Which of the crystals with the zinc-blende structure meets a target cohesive energy

The aim is to find, among 12 crystals with the zinc-blende structure, one with a cohesive energy of 2.77 eV/atom, within 0.10 eV/atom. Candidates are calculated one by one with r2SCAN in VASP 6.6.1. All calculations use structures previously relaxed with AFQMC.

The table lists the known mean atomic mass of each candidate.

| candidate | mean atomic mass (u) |
|---|---|
| MgO | 20.15 |
| ZnS | 48.72 |
| MgS | 28.18 |
| CdS | 72.23 |
| SiC | 20.05 |
| BAs | 42.87 |
| CdSe | 95.69 |
| PbTe | 167.40 |
| GaSb | 95.74 |
| BeSe | 43.99 |
| BeTe | 68.31 |
| CdTe | 120.00 |

Earlier results for crystals with the zinc-blende structure show that a higher mean atomic mass mostly goes with a lower cohesive energy. This guides the choice.

First calculated is ZnS: 3.19 eV/atom. Above the target. Next is BeTe, whose mean atomic mass is higher at 68.31 u, giving 3.52 eV/atom. For BeTe, the result moved away from the target. The mean atomic mass is only a rough guide, and another candidate comes next. A higher mean atomic mass should lower the result, so CdSe (95.69 u) follows and gives 2.56 eV/atom. The value falls short of the target, which points to a lower mean atomic mass. CdS, with 72.23 u, gives 2.81 eV/atom. This crystal fits the target, and no further candidates are needed.